The pressure at which BaLa2TiO6 (R32) reaches the lattice parameter a I was after

For BaLa2TiO6 (R32), I searched for the pressure that sets its lattice parameter a to 6.148 Å, within 0.005 Å, using PBE in the unnamed plane-wave code. Only the following settings could be computed: 0, 2, 4 and 8 GPa.

I began with 0 GPa, which gives 6.206 Å.

So far the value was too high. It is well established that pressure usually shortens the lattice parameters, so the next setting to try was 4 GPa, and it gave 6.148 Å. That is close enough to the target of 6.148 Å, so the search ends after two runs.